Question: at which strain along [11-20] under uniaxial stress does the volume per atom of BePbAs2 (R3m) reach 23.638 Å³, within 0.020 Å³? Calculations with PBE in GPAW 26.7.0 are used to answer it. Only the following settings can be checked: -3.6, -2.4, -1.2 and 0 %.

Starting at 0 % yields 24.119 Å³. The value so far is too high. Since stretching a crystal usually gives it more volume, the next run moves to -2.4 %, which gives 23.800 Å³. On a linear estimate the target lies at about -3.6 %. Running at the nearest available setting, -3.6 %, yields 23.645 Å³. The result meets the target (23.638 Å³) within tolerance. Search complete.